Target minimum direct gap among crystals that contain tin

The aim is to find, among 14 crystals that contain tin, one with a minimum direct gap of 5.141 eV (tolerance 0.200 eV). Candidates are calculated one by one using G0W0@PBE in ABINIT. Before these calculations, all geometries had been optimised using PBE. The candidates and their previously known mean atomic mass are listed here.

```
candidate         structure  mean atomic mass (u)
RbSnIBr2             P4/mmm                    98
RbSnBr3    cubic perovskite                    89
Li2SnN2               P-3m1                    32
GeSnO4                P-4m2                    43
HfSnO4                 Cmmm                    60
SnCO4                   I-4                    32
HfSnO4                P-4m2                    60
SnO2                  Fd-3m                    50
SnSiO4                F-43m                    35
SnC                wurtzite                    65
CsSnI2Cl               Pmmm                   108
CsSnBr3    cubic perovskite                    98
Sr3SnSe                P3m1                    92
ZrSnO4                P-4m2                    46
```

Among crystals that contain tin, a higher mean atomic mass has mostly gone with a smaller minimum direct gap in earlier results. The search used this as a guide.

First candidate: ZrSnO4, 2.933 eV. Too low. Moving to a lower mean atomic mass, the search takes SnCO4, at 32 u, which returns 5.259 eV. This crystal meets the target within the tolerance, and the search finished after two runs.